In this example we have 10 crystals of space group F-43m and want to find one whose density is 5.4 g/cm³, within 0.3 g/cm³. The density is calculated for one candidate at a time, using r2SCAN+rVV10 in VASP 6.6.1. The table below gives the mean atomic mass of each candidate, a value we already know before the search begins.

<table>
<tr><th>candidate</th><th>mean atomic mass (u)</th></tr>
<tr><td>Li2InPd</td><td>59</td></tr>
<tr><td>TiCu4Ir</td><td>82</td></tr>
<tr><td>ZrInNi4</td><td>73</td></tr>
<tr><td>TiSiO4</td><td>23</td></tr>
<tr><td>CsKScAgCl6</td><td>54</td></tr>
<tr><td>LiLuRhSb</td><td>102</td></tr>
<tr><td>Li2GaRh</td><td>47</td></tr>
<tr><td>HfTiO4</td><td>48</td></tr>
<tr><td>Li2AlPd</td><td>37</td></tr>
<tr><td>BaSrNiMoO6</td><td>48</td></tr>
</table>

We can let earlier results guide the search. Among crystals of space group F-43m, those with a higher mean atomic mass have mostly also shown a higher density. Our first choice is BaSrNiMoO6. Its density turns out to be 6.3 g/cm³. This is too high, so we next try a crystal with a lower mean atomic mass: Li2AlPd, whose mean atomic mass is 37 u. It gives 4.4 g/cm³. From a linear estimate based on the last two results, the target lies at a mean atomic mass of about 43 u. Among those left, Li2GaRh is nearest (47 u) and gives 6.0 g/cm³. At this point the search has come to an end without a match. Judging from the results so far and the rule that guided the search, the crystal we are looking for should have a mean atomic mass between 37 u and 47 u. However, none of the candidates we have not yet tried falls in that range, so there is nothing left to test. The closest result we obtained was that of Li2GaRh, at 6.0 g/cm³, after three runs in total.